We search 9 crystals that contain titanium for an electronic permittivity of 2.7, within 0.1, calculating one candidate at a time with PBE in VASP.

From earlier calculations we already have the minimum direct gap of each candidate, and we put them in a table.

```
candidate  structure  minimum direct gap (eV)
TiGeO4       P-42_1m                    1.460
LaTiBiO6        P312                    1.797
LaTiTaO6        P312                    3.520
MgTi2GeO6         R3                    2.063
TiSiO4           I-4                    4.213
CaTiO3          P4mm                    2.926
Mg2TiSnO6       P4mm                    2.633
Ca2TiPbO6      Fm-3m                    2.008
TiGeO3          Amm2                    2.357
```

Among crystals that contain titanium, a larger minimum direct gap mostly goes with a lower electronic permittivity, judging by earlier results. That guides our choice here.

The first candidate is LaTiBiO6, which gives 5.6. That is too high, so we pick a crystal with a larger minimum direct gap: LaTiTaO6, at 3.520 eV, which gives 4.9. That lands too high. We choose TiSiO4, which has a larger minimum direct gap of 4.213 eV, and get 2.6. This crystal fits 2.7, and the search ends here after three runs.